Runs with PBEsol in VASP determine at which biaxial strain in the (110) plane the volume per atom of CoNi3Si8 (Pm-3m) equals 13.018 Å³, within 0.030 Å³. Only the settings -0.8, 0, +0.8 and +1.6 % are available for runs.

At -0.8 %, the first calculation yields 12.671 Å³.

The current result is too low, and stretching a crystal usually gives it more volume. The next run therefore uses 0 % and yields 12.803 Å³.

A linear estimate from the last two runs puts the target near +1.30 %. We run at +1.6 %, the closest available setting, and obtain 13.068 Å³.

The results at 0 % and +1.6 % lie on either side of the target. A run at +0.8 %, between them, yields 12.937 Å³.

The target of 13.018 Å³ lies between the results for +0.8 % and +1.6 %, which are neighbouring settings, but neither result falls within the tolerance. The closest is +1.6 %, with 13.068 Å³. A straight line between the two results reaches the target at about +1.29 %.